### Searching crystals that contain hafnium for a target formation energy

Goal: find which of 10 crystals that contain hafnium comes to a formation energy of -0.541 eV/atom, within 0.100 eV/atom. I ran PBE in CP2K 2026.2, one candidate after another. The table below lists the mean atomic mass of each candidate, which was already known.

```
candidate   structure  mean atomic mass (u)
Zr2HfTiO8        C222                    45
HfO2             C2/m                    70
ZrHf4N5        I4/mmm                    88
Hf2SiPb        Pmn2_1                   148
HfTiGe2          Amm2                    93
HfPtGe2        Pmn2_1                   130
Zr3Hf3SiN7       I4mm                    67
HfCo2Pt2       I4/mmm                   137
SrHfO3           Cmcm                    63
Zr3HfSi4           Pm                    71
```

For crystals that contain hafnium, earlier results point to a pattern: a higher mean atomic mass usually comes with a higher formation energy. That is what I went by here.

The first candidate is HfCo2Pt2, and its formation energy comes out as -0.403 eV/atom.

Too high. I moved to HfPtGe2, whose mean atomic mass is lower at 130 u, and got -0.517 eV/atom.

This is the crystal I was looking for, so the search ends here.